For YRe2SiC (Cmcm), the biaxial strain in the (001) plane giving a mean nearest-neighbour distance of 2.206 Å, with a tolerance of 0.001 Å, was searched for. The calculations were carried out at the SevenNet-0 level using SevenNet. Runs are available at -2, -1, 0, +1 and +2 % only.

The search was started at +1 %. The result was 2.212 Å. A value that is too high has been obtained up to this point. Since stretching a crystal usually moves its atoms apart, the setting -1 % is selected next, and the result is 2.210 Å. The previous change proved too small. Proceeding in the same direction, a run at -2 % was carried out and yielded 2.205 Å. The target is reached at -2 %, with 2.205 Å. The search was thus completed after three runs.